Which of 11 crystals of space group P-6m2 has a Young's modulus of 111.9 GPa, within 9.0 GPa? We answer this by calculating the Young's modulus of one candidate after another with SevenNet-0 in SevenNet. For each candidate, the volume per atom from earlier calculations is given below.

| candidate | volume per atom (Å³) |
|---|---|
| NiCuPt2 | 13.875 |
| TaVN2 | 10.268 |
| AlGaIn2O6 | 11.619 |
| TaNb5N6 | 10.908 |
| AlGaIn2S6 | 21.564 |
| Na6BiAs | 28.889 |
| CoNiPd2 | 13.544 |
| ZrCo6Si3Ge3 | 12.792 |
| Mn3Al3Ir2 | 15.520 |
| AlGaIn2Se6 | 25.425 |
| Zr3Hf4Al | 21.970 |

For crystals of space group P-6m2, earlier results indicate that the Young's modulus is mostly lower where the volume per atom is larger. This trend guides the search. For NiCuPt2, the first candidate, the Young's modulus comes out as 152.0 GPa. The value is too high. We therefore turn to AlGaIn2S6, whose volume per atom is larger at 21.564 Å³, and obtain 53.9 GPa. The linear estimate from the last two results places the target near a volume per atom of 17.018 Å³. The closest remaining candidate is Mn3Al3Ir2, at 15.520 Å³, which yields 114.7 GPa. This crystal is therefore the one sought, found after three runs.